To find the biaxial strain in the (110) plane that gives LaYSc2O6 (I-42m) a band gap of 3.188 eV (within 0.010 eV), I ran a series of LDA calculations in VASP 6.6.1. The atomic positions and cell shapes were taken from a prior PBEsol relaxation. Runs can be set up at 0, +0.5, +1 and +1.5 %, but not at any setting other than these.

Starting at 0 %, the calculation gives 3.216 eV. The first run used a setting at one end of the range, and its value came out too high. That leaves only the settings on one side, so the next run uses +0.5 %. It gives 3.143 eV. The neighbouring settings 0 % and +0.5 % give results on either side of 3.188 eV, but both miss the tolerance, and there is nothing in between to try. The better of the two is 0 %, with 3.216 eV. Linear interpolation between them suggests the target would be reached at about +0.19 %.